Screening crystals of space group P321 by band gap

This entry searches 10 crystals of space group P321 for one with a band gap of 3.57 eV, allowing 0.10 eV. I calculate candidates in turn with PBE, using VASP 6.6.1.

Earlier calculations provide the volume per atom for all candidates, listed here.

| candidate | volume per atom (Å³) |
|---|---|
| Fe4Co3Ni3Pd2 | 12.1 |
| TaNbN2 | 11.7 |
| Hg3WPb3Sb2O14 | 18.8 |
| ZrTiO2 | 11.8 |
| Zn3Cu7Au2 | 13.7 |
| TiSiO4 | 19.1 |
| Ba3Zn3P2TeO14 | 15.0 |
| SiGeO4 | 17.2 |
| Ba3Zn3As2TeO14 | 15.7 |
| Zn3WPb3Sb2O14 | 16.1 |

Among crystals of space group P321, the volume per atom and the band gap have mostly risen together in earlier results: where the volume per atom is larger, the band gap is usually larger. The search uses this as a guide.

Zn3WPb3Sb2O14 is calculated first and gives 2.35 eV. The value falls short, so I move to Hg3WPb3Sb2O14, where the volume per atom is larger (18.8 Å³). It gives 1.74 eV. Hg3WPb3Sb2O14 does not follow the rule of thumb: its result moved away from the target. So volume per atom is not the whole story. The search goes on. Since the value is too low, a larger volume per atom is needed. TiSiO4 has 19.1 Å³ and gives 3.54 eV. The target is met by TiSiO4, with 3.54 eV, after three runs in all.